Selection of crystals that contain carbon by elastic constant C13

Starting from 10 crystals that contain carbon, candidates were calculated one by one with PET-OMat-S in UPET to find one with an elastic constant C13 of 75 GPa, within 3 GPa.

The table below lists the formation energy of the candidates, taken from earlier calculations.

```
candidate	structure	formation energy (eV/atom)
Hf3W3CN5	P3m1	-0.796
TiCrAlC	P6_3mc	-0.479
TaAl2C2	P6_3/mmc	-0.163
HfTaVC3	P-3m1	-0.685
HfAlC2	P4/mmm	-0.121
Lu2MgC2	P-3m1	-0.067
Ti2VSiC4	P3m1	-0.080
Si12Sn3C	P3m1	0.192
TaCr2CN2	P3m1	-0.496
HfTi2C3	P-3m1	-0.877
```

Among crystals that contain carbon, a higher formation energy mostly went with a lower elastic constant C13 in earlier results, and the search made use of this.

The search started from TiCrAlC, which gave 86 GPa.

Being too high, this pointed to a crystal with a higher formation energy. The choice was TaAl2C2, with -0.163 eV/atom, and it gave 93 GPa.

Against expectation from the formation energy, the result for TaAl2C2 moved away from the target. The search continued with other candidates. Being too high, this pointed to a crystal with a higher formation energy. The choice was Lu2MgC2, with -0.067 eV/atom, and it gave 74 GPa.

This crystal met the target of 75 GPa and was therefore the one sought.